## Setting the minimum direct gap of K2PtH4 (I4/mmm) through the choice of thickness of a film with (100) faces

The aim is the thickness of a film with (100) faces that brings the minimum direct gap of K2PtH4 (I4/mmm) to 2.63 eV, within 0.03 eV. Calculations with PBEsol in GPAW 26.7.0 answer this. Calculations are available only at 5.7, 8.5, 11.3 and 14.2 Å.

The first run, at 14.2 Å, gives 2.53 eV. The value from the first run, made at an extreme setting, is below the target. The search therefore moves to the settings on one side, starting with 8.5 Å, which gives 2.74 eV.

With the target between the values at 8.5 Å and 14.2 Å, the next run is at the intermediate setting 11.3 Å. It gives 2.61 eV. The result matches the target of 2.63 eV within tolerance, and no further runs are needed.

The runs described above are summarized in the following table, in order of execution.

| thickness (Å) | minimum direct gap (eV) |
|---|---|
| 14.2 | 2.53 |
| 8.5 | 2.74 |
| 11.3 | 2.61 |